Value of the biaxial strain in the (0001) plane for a chosen density of states near the Fermi level in TiCr3Mo4N8 (P3m1)

At which biaxial strain in the (0001) plane does the density of states near the Fermi level of TiCr3Mo4N8 (P3m1) reach 0.48 states/eV per atom, within 0.01 states/eV per atom? r2SCAN calculations in VASP answer this. Calculations are available only at the following settings: -4.5, -3, -1.5 and 0 %.

At 0 %, the first run yields 0.54 states/eV per atom. A value that is too high at an extreme setting leaves one direction open. The search moves to −1.5 %, which gives 0.51 states/eV per atom. By a linear estimate, the target lies at about −3.0 %. The next run uses the nearest available setting, −3 %, and gives 0.48 states/eV per atom. The value falls inside the tolerance around the target, 0.48 states/eV per atom, and the search ends.